For CdTe (zinc blende), we look for the biaxial strain in the (001) plane at which the strain normal to the plane comes to 2.053 %, allowing a deviation of 0.200 %. Each run uses r2SCAN in VASP. Calculations are available only at the following settings: -1.5, -0.75, +0.75 and +1.5 %.

Starting at +0.75 %, the calculation yields -1.027 %.

Recall that a crystal that is stretched in a plane usually gets thinner across it. The value so far being too low, the next run takes -1.5 %, and the result is 1.979 %.

We have reached the target of 2.053 % within the tolerance, so we stop.